Which of these 8 crystals of space group P-4m2 that contain phosphorus has an elastic constant C33 of 116 GPa, within 2 GPa? We find out by calculating one candidate after another with PBEsol in VASP.

Earlier calculations give the formation energy for each candidate, as follows.

```
candidate,formation energy (eV/atom)
In4Sb3P,-0.076
AlGa2InP4,-0.379
Al4As3P,-0.465
In3AuP2Te2,-0.163
Ga3InP4,-0.335
Al2PN,-0.761
ScAlP2,-0.671
Ga3CuP2Se2,-0.424
```

The choice is guided by earlier results for crystals of space group P-4m2 that contain phosphorus, in which a higher formation energy mostly meant a lower elastic constant C33. First candidate: Al4As3P. Its elastic constant C33 comes out at 112 GPa. Too low. So next a crystal with a lower formation energy: ScAlP2, whose formation energy is -0.671 eV/atom. It gives 115 GPa. So this is the crystal we were looking for.